**Searching crystals of space group I-4m2 that contain oxygen for a chosen density**

The aim is to find, among 15 crystals of space group I-4m2 that contain oxygen, a crystal with a density of 6.6 g/cm³, allowing 0.1 g/cm³. Calculations with PBEsol in VASP 6.6.1 are done for one candidate after another. For every candidate, the mean atomic mass is known in advance and is given in the following table.

| candidate | mean atomic mass (u) |
|---|---|
| Sr4MgTi3O10 | 38 |
| Au2PdPbO4 | 96 |
| YTaO4 | 56 |
| TiSi2SnO8 | 29 |
| Y2AsPO8 | 34 |
| VSbO4 | 39 |
| LaNb2AgO7 | 50 |
| ErSbO4 | 59 |
| Li2NiCuO4 | 25 |
| HfTi2GeO8 | 40 |
| NbInO4 | 45 |
| NbVBi2O8 | 57 |
| ScTaO4 | 48 |
| ScTaSi2O8 | 34 |
| NbSi2BiO8 | 41 |

For crystals of space group I-4m2 that contain oxygen, earlier results indicate that the density is mostly higher where the mean atomic mass is higher. This relation helps in choosing which candidate to try. We begin with NbVBi2O8, for which the calculation gives 6.4 g/cm³. As the value is too low, the next candidate should have a higher mean atomic mass. For ErSbO4, with 59 u, the calculation gives 6.6 g/cm³. That crystal meets the target within the tolerance, so the search concludes here, having taken two runs.